The task is to find the thickness of a film with (100) faces at which MgCd2Se3 (I-4m2) has an electron affinity of 3.49 eV. A deviation of 0.02 eV is allowed. Each run uses HSE06@PBE in GPAW. The crystal structures were relaxed beforehand with PBEsol. Only a fixed set of settings is available. These are 4.3, 6.4, 8.6 and 10.7 Å.

A first run at 8.6 Å gives 3.90 eV. We are above the target. With one run, the trend is unknown. The next run is at 10.7 Å and gives 3.94 eV. The last change made things worse. The next setting is 4.3 Å, on the opposite side. It yields 3.48 eV. This value is close enough to the target. No further runs are needed.